Which of 14 crystals of space group P3m1 that contain phosphorus has a Young's modulus of 42.4 GPa, within 5.0 GPa? The Young's modulus is calculated for one candidate at a time with PBEsol in the unnamed code. The table below lists the formation energy of each candidate, taken from earlier calculations.

| candidate | formation energy (eV/atom) |
|---|---|
| Ga2AsP | -0.3446 |
| AlGa3PN3 | -0.5480 |
| Ga6Sb2AsP3 | -0.2319 |
| Al2BiP | -0.1146 |
| B4PN3 | -0.6968 |
| In6PN5 | 0.0478 |
| AlIn2AsP2 | -0.2750 |
| In3Bi2P | 0.0433 |
| Ga6As5P | -0.3124 |
| AlGa3P2N2 | -0.3103 |
| Ga3SbAsP | -0.2265 |
| Al6SbP5 | -0.4529 |
| In6As5P | -0.1925 |
| Al6As5P | -0.4510 |

Guiding the choice is a trend seen in earlier results for crystals of space group P3m1 that contain phosphorus: a higher formation energy mostly goes with a lower Young's modulus.

1. The first candidate is Ga6As5P, with a Young's modulus of 110.1 GPa.
2. The next candidate, In6As5P, has a higher formation energy (-0.1925 eV/atom), as the last result was too high. It gives 69.0 GPa.
3. A straight line through the last two results puts the target at a formation energy of about -0.1149 eV/atom. Of the candidates left, Al2BiP comes nearest (-0.1146 eV/atom), and it gives 68.8 GPa.
4. Since the result is too high, the next candidate has a higher formation energy. In3Bi2P, with 0.0433 eV/atom, gives 42.2 GPa.

Since the result falls within the tolerance of the target, this crystal is the answer and the search ends.